**Lattice parameter c of Ga4As3N (I-42m) as a function of share of Ga replaced by Al**

Search log for Ga4As3N (I-42m): which share of Ga replaced by Al gives a lattice parameter c of 10.853 Å, with a tolerance of 0.006 Å? Each point is a SevenNet-0 calculation in SevenNet. Of all possible settings, only 0, 25, 50, 75 and 100 % can be used in a run.

A first run is made at 100 % and gives 10.804 Å. Since the opening run already used the extreme setting and fell short, the search can only move one way from here. Running 75 % next: 10.854 Å. Close enough to 10.853 Å. Done after two runs. An exact 10.853 Å would lie at roughly 75.5 %, by interpolation between the runs.